# Finding the strain along [0001] under uniaxial stress that gives VInC2 (P3m1) a chosen volume per atom

The aim is to set the strain along [0001] under uniaxial stress so that VInC2 (P3m1) reaches a volume per atom of 13.645 Å³, to within 0.010 Å³. Calculations with PET-MAD-S 1.6 in UPET 0.3.1 are used for this. The available settings are -2, -1, 0, +1 and +2 %. No others can be run.

To begin, we take 0 %. This yields 13.783 Å³.

So far the value is too high. Since stretching a crystal usually gives it more volume, the search moves to -2 %. The result is 13.647 Å³. The target is met, so the search finishes.